The task is to find, among 13 crystals of three elements, one with a minimum direct gap of 2.07 eV ± 0.10 eV. Candidates are calculated one after another with TM in VASP 6.6.1.

As a guide, the mean atomic mass of each candidate, already known, is listed in the following table.

| candidate | structure | mean atomic mass (u) |
|---|---|---|
| VGaO4 | Cmcm | 30.8 |
| InAgS2 | I-42d | 71.7 |
| LaNbS4 | I4_1/a | 60.0 |
| CaSnO3 | R-3 | 41.4 |
| HfTiO4 | I4_1md | 48.4 |
| CuScO2 | P6_3/mmc | 35.1 |
| ScGa2N3 | Immm | 37.7 |
| Mg3CdTe4 | P-43m | 87.0 |
| BaTiO3 | cubic perovskite | 46.6 |
| KCdP | P4/nmm | 60.8 |
| LiInS2 | R-3m | 46.5 |
| LaNbSe4 | I4_1/a | 91.3 |
| ScGa5N6 | P3m1 | 39.8 |

The choice of candidates is guided by a trend seen in earlier results for crystals of three elements: where the mean atomic mass is higher, the minimum direct gap is mostly smaller. Candidate 1 is KCdP, giving 0.75 eV. The value is too low, so the search turns to a lower mean atomic mass: VGaO4, at 30.8 u, gives 3.24 eV. Assuming a linear relation through the last two results, the target corresponds to a mean atomic mass of about 44.9 u. The remaining candidate closest to this is LiInS2, with a mean atomic mass of 46.5 u, and it yields 2.10 eV. This crystal is the one that was looked for, so the search ends here.